For ZnTe (zinc blende), runs with Stillinger-Weber in LAMMPS 22 Jul 2025 were used to locate the pressure that gives a lattice parameter a of 6.0521 Å ± 0.0040 Å. The search is restricted to the computed settings, namely 0, 0.5, 1, 1.5 and 2 GPa.

Starting at 1 GPa, the value obtained is 6.0626 Å. As pressure usually shortens the lattice parameters, and the value obtained so far was too high, the search continued with 2 GPa. The result was 6.0276 Å. From the last two points, a linear estimate puts the target at roughly 1.30 GPa. The nearest setting is 1.5 GPa, where the result is 6.0445 Å. No setting meets the tolerance. The target of 6.0521 Å lies between the results for the neighbouring settings 1 GPa and 1.5 GPa, but neither is close enough. The closer of the two is 1.5 GPa, with 6.0445 Å. A straight line between the two results reaches the target at about 1.29 GPa.